# Finding the strain along [11-20] under uniaxial stress that gives Sc6InN7 (R-3m) a chosen mean nearest-neighbour distance

We seek the strain along [11-20] under uniaxial stress at which Sc6InN7 (R-3m) has a mean nearest-neighbour distance of 2.260 Å, within 0.001 Å. The calculations use PET-OMat-S in UPET. Only the following settings can be computed: 0, +0.75, +1.5 and +2.25 %.

The search begins at 0 %. This gives 2.264 Å.

An extreme setting was tried first. The value there is too high. Only one direction is left open. Setting +1.5 % is run next. It yields 2.255 Å.

Draw a straight line through the last two points. It meets the target near +0.67 %. At +0.75 %, the closest setting, we get 2.260 Å.

This matches the target of 2.260 Å within the tolerance. The search ends after three runs.

Below is the complete list of runs, in the order in which they were done.

| strain (%) | mean nearest-neighbour distance (Å) |
|---|---|
| 0 | 2.264 |
| 1.5 | 2.255 |
| 0.75 | 2.260 |